Target: a density of 11.38 g/cm³ for Hf2CdAg (P4mm), within 0.02 g/cm³. The setting to vary is the biaxial strain in the (001) plane. All runs use PBE in Quantum ESPRESSO 7.5. Only -1.5, 0, +1.5 and +3 % can be used. Other settings are not available for runs.

At 0 %, the first calculation gives 11.47 g/cm³. The value so far is too high. It is known that stretching a crystal usually lowers its density. The next setting is therefore +1.5 %. It gives 11.38 g/cm³. This is within the tolerance. The search ends.